Which of 13 crystals of space group I-4m2 has an estimated Vickers hardness of 10.88 GPa, within 0.30 GPa? We calculate the estimated Vickers hardness for one candidate at a time, with MACE-MPA-0 in MACE.

Past calculations have worked out the volume per atom for each of these crystals. The table below collects them.

```
candidate    volume per atom (Å³)
Al3AsP2                    21.495
Al3As2P                    22.436
Ga5As4P                    23.058
Ga2InAs2P                  24.589
AlGa2P3                    20.840
B8Sb4AsP3                  15.203
AlB2PN2                     9.304
Ga3AsP2                    21.766
Si2C                       13.028
In3AsP2                    27.611
Ga2InB2P5                  17.617
Al4GaSb2As3                25.659
Al3Ga4As6P                 23.099
```

Earlier results give a useful hint, at least for crystals of space group I-4m2. The volumes per atom and estimated Vickers hardnesses mostly move in opposite directions. So a candidate with a larger volume per atom likely has a lower estimated Vickers hardness.

First up is AlB2PN2, with an estimated Vickers hardness of 13.69 GPa. To bring the value down, we need a larger volume per atom. Si2C has 13.028 Å³ and gives 10.88 GPa. This is the crystal the search was looking for.